**Finding the biaxial strain in the (0001) plane at which ZrHf2Ti2N5 (R3m) reaches a target volume per atom**

Here the task is to tune the biaxial strain in the (0001) plane until the volume per atom of ZrHf2Ti2N5 (R3m) is 11.136 Å³, within 0.020 Å³. The runs are done with PET-OMat-S in UPET. Keep in mind that runs exist for -1.5, -0.75, 0, +0.75 and +1.5 % only.

Our first run is at 0 %. The result is 10.958 Å³.

The current value is too low. We know that stretching a crystal usually gives it more volume. That points to +1.5 % as the next setting, and it gives 11.150 Å³. This is within the tolerance, so the search ends here.